**Finding the share of Sn replaced by In at which SiSn2Pb (Pmm2) attains a chosen lattice parameter c**

This section concerns the share of Sn replaced by In needed for the lattice parameter c of SiSn2Pb (Pmm2) to reach 6.53 Å, within a tolerance of 0.02 Å. I ran PBE calculations in Quantum ESPRESSO at successive settings. Calculations can be carried out only at the following settings: 0, 6.25, 12.5 and 25 %.

I started the search at 12.5 %, which gave 6.67 Å. With the result above the target and no direction yet known, I tried 25 % next, which gave 6.85 Å. A linear estimate from the last two runs places the target near 2.8 %. I therefore ran at 0 %, the closest setting available, and obtained 6.53 Å. The result agrees with the target within the tolerance, and the search was complete after three runs.